# Search over thickness of a film with (100) faces for a given minimum direct gap of ZnAlNO (Pca2_1)

This search varies the thickness of a film with (100) faces for ZnAlNO (Pca2_1). The target minimum direct gap is 3.088 eV, within 0.005 eV. Each run is a calculation with HSE06 in the unnamed plane-wave code. Only the settings 5.5, 8.2, 11 and 13.7 Å can be computed.

The first run, at 8.2 Å, gives 3.172 eV. Above the target. One point gives no direction. Second run at 5.5 Å: 3.323 eV. The last step went the wrong way. The next run is at 11 Å, on the other side. It gives 3.086 eV. This is close enough. The search stops.

The table lists all runs in the order in which they were made.

```json
[
  {"thickness (Å)": 8.2, "minimum direct gap (eV)": 3.172},
  {"thickness (Å)": 5.5, "minimum direct gap (eV)": 3.323},
  {"thickness (Å)": 11, "minimum direct gap (eV)": 3.086}
]
```